Among 11 crystals that contain selenium, one with a refractive index of 2.14 to within 0.02 is sought. Each candidate in turn is calculated with PBEsol in the unnamed code. The band gap of every candidate is known from previous calculations and is collected in the following table.

| candidate | structure | band gap (eV) |
|---|---|---|
| Cd2Pb2Te3Se | P3m1 | 1.173 |
| Sr2CdSe2F2 | P-4m2 | 1.897 |
| GaPSe2S2 | C2 | 1.516 |
| Mg3Te2Se | I-4m2 | 2.090 |
| K3NaTeSeO8 | P3m1 | 2.834 |
| Ba5SeS4 | C2/m | 1.951 |
| MgZn5Se2S4 | P3m1 | 1.599 |
| Sn2SeS3 | C2 | 1.494 |
| CaSe | P6_3/mmc | 2.310 |
| CuSeCN | P6_3mc | 1.803 |
| Zn3CdSeS3 | P3m1 | 1.316 |

Previous results for crystals that contain selenium show band gap and refractive index mostly moving in opposite directions, those with a larger band gap having a lower refractive index. This guides the selection.

1. Zn3CdSeS3 is taken first, with a result of 2.55.
2. To bring the value down, a crystal with a larger band gap is needed. Sr2CdSe2F2, with 1.897 eV, gives 2.23.
3. A straight line through the last two results suggests a band gap near 2.060 eV. Mg3Te2Se, at 2.090 eV, is the nearest remaining candidate and yields 2.33.
4. With Mg3Te2Se, the value moved away from the target instead of toward it. Evidently the band gap is not the only factor, and the search goes on. Since the value is too high, CaSe is chosen next for its larger band gap of 2.310 eV. It yields 2.13.

This crystal meets the target, and the search ends after four runs.